Using PBEsol in VASP, we search for the share of Ba replaced by Sr at which the Poisson's ratio of BaLiP (P6_3/mmc) equals 0.2044, give or take 0.0020. Calculations are available only at 0, 25, 50, 75 and 100 %, so the answer has to be one of these settings.

A first calculation at 0 % yields 0.2092. Starting from the end of the range gave a value that was too high. That leaves settings on one side only. With 50 % the result is 0.1986.

From a straight line through the two latest points, the target should lie at roughly 23 %. A run at 25 %, the nearest setting to this, yields 0.2045. We have thus reached 0.2044 within the tolerance, and the search finishes here.